## Search of films with (010) faces for a specified value of density of states near the Fermi level

This section describes a search among 10 films with (010) faces for one whose density of states near the Fermi level equals 0.70 states/eV per atom, within 0.02 states/eV per atom. Each candidate is calculated individually with PBE in VASP.

The following table gives the mean nearest-neighbour distance of each candidate, taken from previous calculations.

```
candidate     crystal structure                     film  mean nearest-neighbour distance (Å)
Nb2AsP(010)                Imm2                    8.6 Å                               2.5273
NiPdGe(010)                Amm2                   11.1 Å                               2.4002
SiC(010)                     Cm                    4.2 Å                               1.6817
Al6Co(010)                 Immm                    5.6 Å                               2.5687
ZrTiN(010)                 Cmmm                    7.7 Å                               2.1389
Ta2S2O3(010)                  –   13 Å, S at the surface                               2.0574
Ba2AlSb(010)                  –  10 Å, Sb at the surface                               3.1617
HfTiGe2(010)               Amm2                    7.7 Å                               2.6866
ZrTiSi4(010)               Amm2                    7.2 Å                               2.5005
Ba2InBi(010)               Amm2                    8.0 Å                               3.3528
```

For films with (010) faces, previous results indicate that the density of states near the Fermi level is mostly higher where the mean nearest-neighbour distance is larger. The next candidate is chosen on this basis.

1. The first candidate is NiPdGe(010), whose density of states near the Fermi level comes out as 0.40 states/eV per atom.
2. The value lies below the target. The search therefore moves to Ba2AlSb(010), whose mean nearest-neighbour distance of 3.1617 Å is larger, and obtains 0.93 states/eV per atom.
3. On a linear estimate from the last two results, the target corresponds to a mean nearest-neighbour distance of about 2.8312 Å. The candidate nearest to this is HfTiGe2(010), at 2.6866 Å, and the calculation gives 0.79 states/eV per atom.
4. The straight line through the two latest results reaches the target at a mean nearest-neighbour distance near 2.3812 Å. ZrTiSi4(010), whose mean nearest-neighbour distance of 2.5005 Å is the closest among those left, gives 0.70 states/eV per atom.

This is the crystal that was sought, and the search concludes here.